Which of 15 crystals of space group Imm2 has a maximum zone-centre phonon frequency without LO shift of 545 cm⁻¹ within 20 cm⁻¹? Candidates are calculated one at a time with PET-MAD-S 1.6 in UPET.

For each candidate, volume per atom is already available from earlier calculations:

| candidate | volume per atom (Å³) |
|---|---|
| Si2Ge | 20.97 |
| Cu2SiSeS2 | 18.54 |
| In2MoB2 | 15.57 |
| Ga3In2Sb5 | 31.26 |
| Ge9Sn | 24.16 |
| Hg2SnTeSe2 | 26.65 |
| Ga3SbAsP | 23.80 |
| Cu2GeSe2S | 20.49 |
| Ga2SbAsP2 | 24.27 |
| Al2B3As2P3 | 15.70 |
| Hf2TiNb4N7 | 10.92 |
| Ga5As4P | 22.28 |
| Al5As4P | 22.43 |
| In5As4P | 27.85 |
| AlGaAsP3 | 21.87 |

Guide for crystals of space group Imm2: a larger volume per atom mostly means a lower maximum zone-centre phonon frequency without LO shift, according to earlier results. The first candidate is Ga5As4P, with a maximum zone-centre phonon frequency without LO shift of 344 cm⁻¹. Since the value falls short of the target, Al2B3As2P3 is chosen next for its smaller volume per atom of 15.70 Å³. Result: 712 cm⁻¹. A straight line through the last two results places the target at a volume per atom of about 18.69 Å³. Of the remaining candidates, Cu2SiSeS2 is nearest, at 18.54 Å³, and gives 523 cm⁻¹. The volume per atom window set by the results and the search rule, 15.70 Å³ to 18.54 Å³, contains no untried candidate, so the search ends without a match. The closest result was for Cu2SiSeS2, which gave 523 cm⁻¹.